**Tuning the density of Ta2CN (P4/nmm) by biaxial strain in the (100) plane**

This section determines the biaxial strain in the (100) plane at which the density of Ta2CN (P4/nmm) reaches 14.540 g/cm³, within 0.030 g/cm³, using WC calculations in SIESTA 5.4.2. Calculations are available only at the settings 0, +1, +2 and +3 %.

At 0 %, the initial run gives 14.913 g/cm³. The value obtained so far is too high. Since stretching a crystal usually lowers its density, the next run uses +1 %, which gives 14.725 g/cm³. The last two runs, joined by a straight line, point to roughly +2.0 %. At +2 %, the closest setting that can be used, the result is 14.537 g/cm³. The target of 14.540 g/cm³ is thereby met within the tolerance, and the search ends after three runs.